The aim is to find the biaxial strain in the (001) plane at which the mean nearest-neighbour distance of HfCoNiSi2 (I-4m2) reaches 2.3695 Å, within 0.0020 Å. This is determined from PBEsol calculations in GPAW. Results can be obtained for -2.4, -1.2, 0, +1.2 and +2.4 %, and for no setting in between or beyond.

The initial run is at 0 %. It gives 2.3622 Å. The value so far is too low. Since stretching a crystal usually moves its atoms apart, the next setting is +2.4 %, which gives 2.3773 Å.

The linear estimate from the last two runs is about +1.2 %. The closest setting that can be run is +1.2 %, and it gives 2.3698 Å. With this result the target of 2.3695 Å is met within the tolerance, after three runs in total.

Runs described in this section are collected below in the order they were carried out.

| strain (%) | mean nearest-neighbour distance (Å) |
|---|---|
| 0 | 2.3622 |
| 2.4 | 2.3773 |
| 1.2 | 2.3698 |